Using PBE in VASP 6.6.1, we calculate the volume per atom of 11 crystals of four elements one by one until a value of 22.23 Å³, within 0.80 Å³, turns up.

For each candidate, the mean atomic mass is known in advance:

| candidate | mean atomic mass (u) |
|---|---|
| BaCaRu2O6 (Fm-3m) | 47.55 |
| K2TiHgTe4 (I-42m) | 104.63 |
| Ni4AgAuSn2 (P4/mmm) | 97.13 |
| VAl18Co4Ni3 (Cm) | 36.48 |
| Cd6Te3SeS2 (P31m) | 100.03 |
| In6SbAs4P (Cm) | 95.11 |
| Er2V2Cr2Ga5 (Ibam) | 80.82 |
| Zn2CdHg2Te5 (Imm2) | 128.23 |
| Al2InBP4 (Pm) | 37.94 |
| HoV4FeSn7 (Imm2) | 96.58 |
| Mn6Ga2CN (P4/mmm) | 49.51 |

Among crystals of four elements, a higher mean atomic mass has mostly gone with a larger volume per atom in earlier results, and this guides which candidate we try.

First up is BaCaRu2O6, which gives 12.63 Å³. The result is below the target, which points to a crystal with a higher mean atomic mass. For Er2V2Cr2Ga5, with a mean atomic mass of 80.82 u, the value obtained is 16.51 Å³. That's too low, so next is a crystal with a higher mean atomic mass: Cd6Te3SeS2, at 100.03 u. It gives 31.61 Å³. The linear estimate from the last two results points to a mean atomic mass near 88.10 u. The nearest remaining crystal is In6SbAs4P (95.11 u), which gives 30.15 Å³. The search comes up empty this time. Every result so far, together with the rule we followed, points to a mean atomic mass between 80.82 u and 95.11 u for the wanted crystal. Yet no untried candidate has a value in that window. Er2V2Cr2Ga5 came closest, with 16.51 Å³.